The question is which biaxial strain in the (001) plane gives GeO2 (C222_1) a band gap of 5.365 eV, with a tolerance of 0.004 eV. Runs with HSE06@PBE in GPAW settle it. The geometries rest on PBEsol, with which we relax each crystal before the calculations reported here. The setting must come from the list -2, -1, 0, +1 and +2 %, as these are the only values at which a run is possible.

We begin at +1 % and obtain 5.329 eV. Too low a value and only one run leave the direction open. A second calculation at +2 % returns 5.295 eV. Drawing a straight line through the last two results, we expect the target at about -0.1 %. The nearest setting we can use is 0 %, which yields 5.357 eV. We continue in the same direction, since the last step does not go far enough, and run at -1 %. This gives 5.377 eV. Between the neighbouring settings -1 % and 0 % the result passes the target of 5.365 eV, but neither of them lands within the tolerance. The nearest result belongs to 0 % and equals 5.357 eV. A straight line through both results meets the target at roughly -0.4 %.